The question is which of 17 crystals that contain gallium has a minimum direct gap of 1.74 eV, within 0.10 eV. I calculated the minimum direct gap with PBE in GPAW 26.7.0, one candidate at a time. For each candidate, the volume per atom is already available from earlier calculations:

| candidate | volume per atom (Å³) |
|---|---|
| Cs2GaTlCl3F3 (R3m) | 26.543 |
| GaAlN2 (P4/mmm) | 9.227 |
| Al2Ga2SbAs3 (P-4m2) | 25.349 |
| GaCuAsBr (R3m) | 24.329 |
| Ga2HgS4 (I-4) | 23.938 |
| AlGaS3 (R3c) | 18.183 |
| Al3Ga2InSb6 (C2) | 30.897 |
| AlGaCdTe4 (I-4) | 33.587 |
| GaAlP2 (I-42d) | 21.112 |
| GaAl3N4 (P-43m) | 11.081 |
| Lu2GaInO6 (P-3m1) | 13.883 |
| Al2GaSb2As (I-4m2) | 27.735 |
| GaCuAsCl (I2_12_12_1) | 23.387 |
| ScGaO3 (R3c) | 11.053 |
| ScGaCu2O4 (P-3m1) | 12.305 |
| Al2GaInN4 (Cm) | 12.326 |
| GaAlAs2 (Pmn2_1) | 23.785 |

Looking at earlier results for crystals that contain gallium, those with a larger volume per atom tend to have a smaller minimum direct gap. I used that to pick candidates. I started with ScGaO3, which gives 3.54 eV. Too high. Moving to a larger volume per atom, the next candidate is Cs2GaTlCl3F3 (26.543 Å³), which gives 1.79 eV. It's within the tolerance, so this is the one. Total: two runs.